# Search for the shear strain between [001] and [110] that gives CdTe (zinc blende) a target band gap

At which shear strain between [001] and [110] does CdTe (zinc blende) have a band gap of 1.08 eV? A deviation of up to 0.01 eV is accepted. The search uses r2SCAN calculations run in the unnamed code. Calculations can be performed at 0, +1.5, +3 and +4.5 % and at no other setting.

Run 1: +4.5 %. Result: 1.04 eV.
Run 1 used the outermost setting. The value was below the target. Settings past this end do not exist. The search therefore continues inward with +1.5 %. This run gives 1.13 eV.
The last two results define a straight line. It meets the target near +3.2 %. The next run is at +3 %, the nearest available setting, and gives 1.08 eV.
The target of 1.08 eV is met within the tolerance. The search stops here.